This section searches 14 crystals that contain lithium for a band gap of 0.83 eV ± 0.10 eV. Calculations use MS2 in GPAW 26.7.0, one candidate at a time. Input structures: relaxed with PBE.

Known values of mean atomic mass for all candidates:

```json
[
  {"candidate": "LiGaO2 (Pna2_1)", "mean atomic mass (u)": 27},
  {"candidate": "LiGa2Au (Heusler)", "mean atomic mass (u)": 86},
  {"candidate": "LiAlTe2 (I-42d)", "mean atomic mass (u)": 72},
  {"candidate": "LiHg (CsCl type)", "mean atomic mass (u)": 104},
  {"candidate": "LiIn2Rh (Heusler)", "mean atomic mass (u)": 85},
  {"candidate": "Li2TaNbO6 (C2)", "mean atomic mass (u)": 38},
  {"candidate": "Li4IN (R-3m)", "mean atomic mass (u)": 28},
  {"candidate": "Li6Br3N (Fm-3m)", "mean atomic mass (u)": 30},
  {"candidate": "LiInSe (P4/mmm)", "mean atomic mass (u)": 67},
  {"candidate": "Li2TaNbSe6 (R3)", "mean atomic mass (u)": 76},
  {"candidate": "NaLiTaNbO6 (R3)", "mean atomic mass (u)": 40},
  {"candidate": "NaLiSc2Se4 (P4/mmm)", "mean atomic mass (u)": 54},
  {"candidate": "SrLi2Ta2O7 (I4/mmm)", "mean atomic mass (u)": 48},
  {"candidate": "LiCu2SbI6 (P4/m)", "mean atomic mass (u)": 102}
]
```

For crystals that contain lithium, earlier results indicate that the band gap is mostly smaller where the mean atomic mass is higher. Candidates are selected accordingly.

1. For LiIn2Rh, the first candidate, the calculation gives 0.00 eV.
2. This is too low, so a crystal with a lower mean atomic mass is next: LiAlTe2, with 72 u. It gives 2.77 eV.
3. The result exceeds the target. The next choice, Li2TaNbSe6, has a higher mean atomic mass of 76 u and gives 0.78 eV.

With 0.78 eV, Li2TaNbSe6 meets the target of 0.83 eV after three runs.